Our task is to find, among 9 crystals of four elements, a crystal whose transverse speed of sound equals 2.84 km/s within 0.07 km/s. Calculations with PET-OMat-S in UPET are carried out for one candidate at a time.

For each candidate, the mean nearest-neighbour distance has already been calculated. The table gives these values.

```
candidate    structure  mean nearest-neighbour distance (Å)
TiTaSiGe            Cm                                2.615
ZnInSiN3            Cc                                1.863
Zn2Cr3AlS8        R-3m                                2.370
ZrTiNbN3          P3m1                                2.198
Fe9NiPdPt           Pm                                2.500
Mg3Zn3Se4S2      P-4m2                                2.465
Pd2Pt3RuSi3       Amm2                                2.440
NiIr2RuSi8          Cm                                2.407
TiReSnTe6           Cm                                2.773
```

The choice is guided by a tendency seen in earlier results for crystals of four elements: a larger mean nearest-neighbour distance mostly goes with a lower transverse speed of sound.

For Zn2Cr3AlS8, the first candidate, the transverse speed of sound is found to be 3.22 km/s.

As the result is too high, we proceed to Fe9NiPdPt, whose mean nearest-neighbour distance of 2.500 Å is larger. The calculation gives 2.12 km/s.

The last two results suggest, on a straight line, a mean nearest-neighbour distance of about 2.415 Å. We therefore calculate NiIr2RuSi8, whose mean nearest-neighbour distance of 2.407 Å is the closest remaining, and obtain 2.34 km/s.

With these results in hand, the search ends without a match. Taken together with the rule that guided the search, the evidence places the wanted crystal's mean nearest-neighbour distance between 2.370 Å and 2.407 Å, yet none of the untried candidates falls in that interval. The closest value found was that of Zn2Cr3AlS8, at 3.22 km/s.